# Finding the biaxial strain in the (0001) plane that gives AlPO4 (P3_121) a target minimum direct gap

At what biaxial strain in the (0001) plane does the minimum direct gap of AlPO4 (P3_121) come to 5.728 eV, within 0.006 eV? To find out, we ran PBEsol calculations in GPAW at several settings. Because runs can only be done at -1.6, -0.8, 0, +0.8 and +1.6 %, the question has to be settled at one of these settings.

The search begins at 0 %, where the value is 5.776 eV.

Since the value is too high and one point alone gives no direction, we try -1.6 % next, which yields 5.838 eV.

From a straight line through the previous two points, the target should lie at roughly +1.24 %. Running at the nearest setting, +1.6 %, gives 5.715 eV.

Since the results at 0 % and +1.6 % bracket the target, we try +0.8 %, which lies between them, and get 5.744 eV.

Between the neighbouring settings +0.8 % and +1.6 % the result passes the target of 5.728 eV, yet neither of them lands within the tolerance. The closest we can get is +1.6 %, which gives 5.715 eV. A linear estimate between the two places the target at about +1.24 %.